The search seeks, among 14 crystals of four elements, one with an effective electron mass of 0.355 mₑ to within 0.050 mₑ, calculating each candidate in turn with rev-vdW-DF2 in VASP 6.6.1. Structural relaxation preceded the calculations and was done with PBE.

The minimum direct gap of each candidate, known from earlier calculations, is listed below.

```
candidate,structure,minimum direct gap (eV)
MgZnPbS3,Imm2,1.740
ZrAl2PbO6,R32,2.900
Y2Sc3AlN6,Cm,0.728
CaSn2PbO6,P4/mmm,2.091
BaZrAl2O6,R32,3.097
Y2Sc3GaN6,Cm,0.827
YAl2In2N5,Cm,1.309
NaLaSn2O6,I-42m,1.691
NaLaZr2O6,I-42m,3.739
NaLaHf2O6,I-42m,4.004
YScGa4N6,Cm,2.602
TiSnPb2O6,P4mm,2.062
Ba3Nb2ZnO9,P-3m1,3.052
LaYAl2O6,R32,4.564
```

In earlier results for crystals of four elements, those with a larger minimum direct gap mostly showed a larger effective electron mass. Candidates are chosen with this in mind.

The first calculation, of Y2Sc3GaN6, yields 0.271 mₑ.

To raise the result, YAl2In2N5, with a larger minimum direct gap of 1.309 eV, is calculated next: 0.223 mₑ.

Contrary to the rule of thumb, YAl2In2N5 departs further from the target, showing that minimum direct gap does not decide alone. Since the value is too low, NaLaSn2O6 follows, with its larger minimum direct gap of 1.691 eV. The result is 0.303 mₑ.

A straight line through the last two results puts the target at a minimum direct gap of about 1.939 eV. Of those left, TiSnPb2O6 comes nearest (2.062 eV) and gives 0.550 mₑ.

The last two results, joined by a straight line, point to a minimum direct gap near 1.769 eV. Among those left, MgZnPbS3 at 1.740 eV is closest, and it gives 0.334 mₑ.

It is thus the crystal sought, found after five runs.